Finding the number of layers that gives HfSeS (P3m1) a chosen minimum direct gap

Calculations with HSE06@PBE in GPAW 26.7.0 are used to find out at which number of layers the minimum direct gap of HfSeS (P3m1) equals 2.59 eV, within 0.01 eV. The crystal structures used here had been relaxed beforehand with PBE+D3(BJ). Only the following settings are available for runs: 1, 2, 3 and 5 layers.

The first run, at 5 layers, gives 2.48 eV. An initial calculation at the limit of the range gave a value below the target. Only settings in one direction are therefore left, and 2 layers follows with 2.54 eV. We moved in the right direction, but not far enough. The next run, at 1 layer, gives 2.59 eV. That is within the tolerance, and the search is complete.